We look for the share of B replaced by Al at which the Poisson's ratio of BN (zinc blende) reaches 0.2428, within 0.0050, using PBEsol in Quantum ESPRESSO 7.5. Runs can only be done at 0, 25, 50, 75 and 100 %.

A first run at 0 % returns 0.1231. Since the opening run used a limiting setting and its value was too low, only one side is left to try. Running 50 % next gives 0.2274. The step went the right way but not far enough, so we go on to 100 %. It gives 0.2532. Next, a linear estimate: about 80 %. The nearest available setting is 75 %, and it gives 0.2403. Since this falls within the tolerance, no further run is needed.